Goal: a volume per atom of 17.3 Å³ for S (Pm-3m), within 0.2 Å³, by choice of share of S replaced by Se. The runs are done with LDA in GPAW. The calculations can be set up for the following settings and no others: 0, 25, 50, 75 and 100 %.

The first run, at 100 %, gives 21.1 Å³.

The first result, taken at an end of the range, was too high. This leaves only one direction open. Running with 75 % gives 19.9 Å³.

A straight line through the last two runs reaches the target at about 21 %. The nearest available setting is 25 %, which gives 17.4 Å³.

The deviation from the target of 17.3 Å³ is within the tolerance, so no further runs are needed.